# Which of the crystals of four elements reaches the wanted formation energy

The question here is which of 9 crystals of four elements has a formation energy of −1.192 eV/atom, within 0.100 eV/atom. The formation energy is calculated for one candidate at a time with PBE in GPAW.

The table below lists the mean nearest-neighbour distance of each candidate, as known from earlier calculations.

| candidate | structure | mean nearest-neighbour distance (Å) |
|---|---|---|
| KScNb2O6 | P4/mmm | 2.143 |
| MgHfZnSe4 | C2/m | 2.537 |
| AlGa3P2N2 | P3m1 | 2.105 |
| Sr2HfSnO6 | P4/mmm | 2.224 |
| GaPd3BiS2 | R-3m | 2.538 |
| MnFeNiPt | Pmmm | 2.631 |
| Hf2Si2SO7 | Cm | 1.765 |
| LaFePtGe2 | I-4m2 | 2.660 |
| MgTi2CoO6 | R3 | 1.919 |

Since, among crystals of four elements, the formation energy has mostly been higher where the mean nearest-neighbour distance is larger, the workflow takes this into account when choosing the next candidate.

The first calculation, for MnFeNiPt, yields −0.122 eV/atom. Since the result lies above the target, a crystal with a smaller mean nearest-neighbour distance is taken next: Sr2HfSnO6, at 2.224 Å, which gives −2.738 eV/atom. From the last two points, a linear estimate suggests a mean nearest-neighbour distance of roughly 2.465 Å. The candidate nearest to this is MgHfZnSe4, with 2.537 Å, and its result is −0.980 eV/atom. No crystal found in the search reaches −1.192 eV/atom, and the workflow therefore closes after three runs. Following the rule used to choose candidates, and in light of the values already computed, the mean nearest-neighbour distance of the wanted crystal is expected to lie between 2.224 Å and 2.537 Å. None of the untried candidates does, so the search ends with MgHfZnSe4's −0.980 eV/atom as the closest result.